For MoP2 (Cmc2_1), what shear strain between [100] and [010] gives a mean nearest-neighbour distance of 2.2531 Å within 0.0006 Å? Calculations with rSCAN, done in VASP, will tell us. Keep in mind that the search is limited to the settings 0, +1.5, +3 and +4.5 %, because runs can only be carried out at these.

We begin at 0 % and obtain 2.2609 Å. We started at the edge of the range of settings. That result was too high, which left only the settings on one side as candidates. Of these, +1.5 % came next, with a result of 2.2572 Å. A straight line through the last two runs reaches the target at about +3.2 %. The nearest available setting is +3 %, which gives 2.2535 Å. This result meets the target within the tolerance, so we stopped the search at this point.